Searching films with (001) faces for a wanted ionisation energy

Question: which of 12 films with (001) faces reaches an ionisation energy of 4.851 eV, to within 0.200 eV? Candidates are run one after another with HSE06@PBE in GPAW. Before these calculations, all structures had been relaxed with PBE. The table below lists the band gap of each candidate, as found in earlier calculations.

\begin{tabular}{lrrr}
\hline
candidate & crystal structure & film & band gap (eV) \\
\hline
BaWO4(001) & I4\_1/a & 12.9 Å & 6.3 \\
TaNO(001) & P2\_1/c & 7.7 Å & 3.2 \\
KNa2AuO2(001) & Pnnm & 7.9 Å & 2.5 \\
ZrO2(001) & I4\_1/amd & 5.4 Å & 5.5 \\
SiGe4(001) & C2/m & 16.5 Å, H-capped & 1.4 \\
AlGaO3(001) & C2/m & 11.2 Å & 3.1 \\
AgBr(001) & rock salt & 5.8 Å & 2.6 \\
Mg2ZnSnO4(001) & – & 9 Å, Sn at the surface & 3.2 \\
Na4SnS4(001) & P-42\_1c & 14.0 Å & 3.0 \\
BaSiN2(001) & Cmce & 7.7 Å & 2.7 \\
HfCdO3(001) & C2/m & 21.2 Å & 4.0 \\
HfO2(001) & P2\_1/c & 5.2 Å & 6.1 \\
\hline
\end{tabular}

Earlier results for films with (001) faces show that those with a larger band gap mostly have a higher ionisation energy. This helps decide which candidate to try next.

First up is BaWO4(001). Its ionisation energy comes out at 8.141 eV.

The result is above the target, so the next candidate should have a smaller band gap. AlGaO3(001), with 3.1 eV, comes out at 8.372 eV.

Against the rule of thumb, AlGaO3(001) moved the result away from the target. The band gap clearly isn't the whole story, so the search goes on. Since that is too high, we pick SiGe4(001), whose band gap is smaller at 1.4 eV. Its result is 4.902 eV.

That matches the target of 4.851 eV, so the search ends here.